Adjusting pressure to reach a target density for Ge3C5 (Cm)

Which pressure gives Ge3C5 (Cm) a density of 4.77 g/cm³, within 0.02 g/cm³? Each run is a rev-vdW-DF2 calculation in VASP 6.6.1. Calculations can be done at 0, 1.5, 3 and 6 GPa only.

Starting at 6 GPa, the result is 4.94 g/cm³. The last result is too high, and pressure raises the density. The next run therefore uses 3 GPa and gives 4.77 g/cm³. That is near enough to 4.77 g/cm³, so the search ends after two runs.